Finding the pressure that gives Si4Ge2SnC3 (P3m1) the wanted volume per atom

For Si4Ge2SnC3 (P3m1), the task is to tune the pressure until the volume per atom is 14.230 Å³ to within 0.050 Å³. The calculations were done with PET-MAD-S 1.6 in UPET 0.3.1. Keep in mind that runs are only possible at 0, 2.5, 5 and 10 GPa, so the answer has to be one of those settings.

The first setting tried is 0 GPa, which gives 15.290 Å³.

As the value is too high and pressure lowers the volume per atom, the search shifts to 5 GPa. That run gave 14.711 Å³.

The linear estimate from the last two runs is about 9.2 GPa. I used the nearest available setting, 10 GPa, and got 14.232 Å³.

Good enough, as it's inside the tolerance, and the search ends there.

Below is the full list of runs, in the same order as they were carried out.

| pressure (GPa) | volume per atom (Å³) |
|---|---|
| 0 | 15.290 |
| 5 | 14.711 |
| 10 | 14.232 |